### Screening crystals of three elements by effective electron mass

This part looks for a crystal among 14 crystals of three elements whose effective electron mass is 0.410 mₑ, with a tolerance of 0.040 mₑ. Candidates are calculated one after the other with PBE, using VASP. Before these calculations, the crystal structures were relaxed with PBEsol, which is another method.

From previous calculations, the minimum direct gap is known for all of the candidates. These values are collected in the table.

```
candidate,minimum direct gap (eV)
La4Y2O9 (R3),4.1
InBN2 (Cm),0.9
Zn6Te5Se (C2),1.2
SnCO4 (C2/m),1.4
Sr4Sb2O (I4/mmm),1.0
YScO3 (P3m1),4.1
Al3InN4 (P3m1),1.4
HfGeO4 (P-42_1m),2.5
Si3CO8 (Cmmm),2.1
Mg3Cd2O5 (Immm),1.9
InBN2 (P3m1),0.8
Sc5InN6 (C2/m),1.0
Lu2ZnS4 (spinel),0.7
ZrTiO4 (I4_1/a),3.3
```

For crystals of three elements, previous calculations suggest that a larger minimum direct gap usually goes together with a larger effective electron mass. The search made use of this trend. Zn6Te5Se is calculated first, with a result of 0.091 mₑ. The value is too low. The next choice is therefore Mg3Cd2O5, which has a larger minimum direct gap of 1.9 eV, and its result is 0.261 mₑ. A linear estimate points to a minimum direct gap of about 2.5 eV. Among the remaining crystals, HfGeO4 is closest (2.5 eV). For it, 0.419 mₑ is found. The result is within the tolerance, which means this crystal is the answer, found after three runs.